### Finding the pressure that gives HfSe2 (CdI2 type) a target mean nearest-neighbour distance

Aim: find the pressure at which HfSe2 (CdI2 type) has a mean nearest-neighbour distance of 2.662 Å, within 0.001 Å, using r2SCAN+rVV10 in the unnamed code. Runs are possible only at 0, 1, 2, 3 and 4 GPa.

The search starts at 0 GPa, which gives 2.669 Å.

Pressure usually brings the atoms closer together. With the current value too high, the next setting is 1 GPa, which yields 2.662 Å.

The result is within tolerance, which ends the search after two runs.